The band gap of LaYAl2O6 (I-42m) as a function of the biaxial strain in the (001) plane

Using GPAW 26.7.0 with HSE06@PBE, runs at several settings were made to find the biaxial strain in the (001) plane at which the band gap of LaYAl2O6 (I-42m) is 5.36 eV, within 0.02 eV. Before these calculations, the structures of the crystals had been relaxed with a different method, PBE. Only the settings -3, -2, -1 and 0 % were available for the runs.

Starting at -2 %, the calculation returns 5.24 eV. The result is below the target, but with only one run it is not clear in which direction to change the setting, so I ran a second calculation at 0 %, giving 5.44 eV.

A linear estimate from the last two runs puts the target near -0.8 %, so I chose the nearest available setting, -1 %, where the result is 5.35 eV. Since this result lies within the tolerance, the search was complete after three runs.

Every run described in this section appears in the table below, ordered from first to last.

| strain (%) | band gap (eV) |
|---|---|
| -2 | 5.24 |
| 0 | 5.44 |
| -1 | 5.35 |